The aim is to find which of 14 crystals of four elements has a maximum zone-centre phonon frequency without LO shift of 719.26 cm⁻¹, within 30.00 cm⁻¹. The maximum zone-centre phonon frequency without LO shift is calculated for one candidate at a time with MACE-MPA-0 in MACE. Known values of the mean atomic mass for all candidates are given in the table.

```
candidate	mean atomic mass (u)
HfTi2CN2 (P3m1)	52.4
LiHf2InO6 (Pmm2)	57.5
KNa7B4O10 (P1)	18.3
Mg3MnZn2O6 (P3m1)	29.6
Ti3Ta2CuRh4 (P4mm)	98.1
Sr2ZrNbO6 (I4/m)	45.5
WMoSiC (P3m1)	80.0
SrMgCuAs2 (P3m1)	65.1
TiZnCu2Te4 (Aem2)	93.8
TiMoSiC (P6_3mc)	46.0
Na2Li2SO (R-3m)	18.0
SrCaRu2O6 (Fm-3m)	42.6
Zr2InBiTe2 (P-4m2)	126.9
ScTi2AlO6 (P4/mmm)	26.4
```

The choice was guided by a trend found in earlier results for crystals of four elements: where the mean atomic mass is higher, the maximum zone-centre phonon frequency without LO shift is mostly lower.

Starting with SrMgCuAs2, the calculated value is 267.81 cm⁻¹.

To raise the result, a candidate with a lower mean atomic mass is selected: KNa7B4O10 (18.3 u), giving 1300.59 cm⁻¹.

By a straight line through the last two points, the target corresponds to a mean atomic mass of about 44.6 u. Sr2ZrNbO6, with 45.5 u, is the closest of the remaining crystals and gives 661.61 cm⁻¹.

A linear estimate from the last two results places the target near a mean atomic mass of 43.0 u. The closest remaining candidate is SrCaRu2O6 (42.6 u), which gives 706.48 cm⁻¹.

This crystal is therefore the one sought.